Searching among crystals of space group I4/mmm that contain germanium for a prescribed mean nearest-neighbour distance

Which of 16 crystals of space group I4/mmm that contain germanium has a mean nearest-neighbour distance of 2.667 Å, within 0.020 Å, is examined here with SevenNet-l3i5 in SevenNet 0.13.0, the mean nearest-neighbour distance being calculated for one candidate at a time. For all candidates the mean atomic mass is available beforehand, as given below.

```
candidate   mean atomic mass (u)
LaCu2Ge2                      82
Ge2SnS3                       60
Pt2Ge                        154
CaGe2                         62
CaNi2Ge2                      61
SiGe2SnPb8                   162
SrAg2Ge2                      90
SrCu2Ge2                      72
GeSn4S5                       71
CaCo2Ge2                      61
NbGe2                         79
Ge2SnTe3                     108
Ge2SnSe3                      83
WGe2                         110
SrPd2Ge2                      89
TaGe2                        109
```

In earlier results for crystals of space group I4/mmm that contain germanium, crystals with a higher mean atomic mass were mostly found to have a larger mean nearest-neighbour distance, and this was taken into account in choosing the next candidate.

The first candidate is CaCo2Ge2, for which a mean nearest-neighbour distance of 2.494 Å is obtained. To raise the result, a crystal with a higher mean atomic mass is selected: SrAg2Ge2 (90 u). Its calculation yields 2.757 Å. A linear estimate from the two most recent results suggests a mean atomic mass of roughly 80 u. The closest candidate left is NbGe2, at 79 u, which yields 2.804 Å. Contrary to expectation, the calculation of NbGe2 moves the result away from the target. The mean atomic mass is thus not all that counts, and the search is continued. To lower the result, a crystal with a lower mean atomic mass is selected: CaGe2 (62 u). Its calculation yields 2.679 Å. The target of 2.667 Å is reached within the tolerance, and the search was completed after four runs with this crystal.